## A screen of crystals of two elements for a chosen band gap

Which of 11 crystals of two elements has a band gap of 1.759 eV, within 0.090 eV? We calculate the band gap one candidate at a time with LAK in VASP. Before these calculations, the crystal structures were relaxed with r2SCAN+D3(BJ).

Each candidate's mean atomic mass is known beforehand and given below.

| candidate | structure | mean atomic mass (u) |
|---|---|---|
| HfS3 | P2_1/m | 69 |
| GaS | P6_3/mmc | 51 |
| BiSe | P-3m1 | 144 |
| H2O | I4_1/amd | 6 |
| MoS2 | R3m | 53 |
| GaTe | P6_3/mmc | 99 |
| TaS2 | R3m | 82 |
| GaSe | P6_3/mmc | 74 |
| Ca2P | R-3m | 37 |
| Hf3Te2 | I4/mmm | 158 |
| MoS2 | P2_1/m | 53 |

Guiding the search is a trend seen earlier in crystals of two elements, whose members with a higher mean atomic mass mostly show a smaller band gap.

1. The first candidate is Hf3Te2, with a band gap of 0.000 eV.
2. Too low. Moving to a lower mean atomic mass, we try GaTe (99 u) and get 0.621 eV.
3. With the result too low, we turn to GaSe, which has a lower mean atomic mass (74 u). Result: 1.701 eV.

The search is therefore over: this crystal meets 1.759 eV.